The aim is to find the biaxial strain in the (100) plane at which Fe3Ni3Si2 (Pmmm) has an in-plane stress of −2.6 GPa, to within 0.2 GPa. I use MACE-MPA-0 in MACE. Runs are available at -2, -1, +1 and +2 % and at no other settings.

At −1 %, the result is −1.2 GPa.

So far the result is too high. Because more stretching needs more tensile stress, the next run used −2 %. It gives −2.5 GPa. This result lies within the tolerance of the target, and I stop after two runs.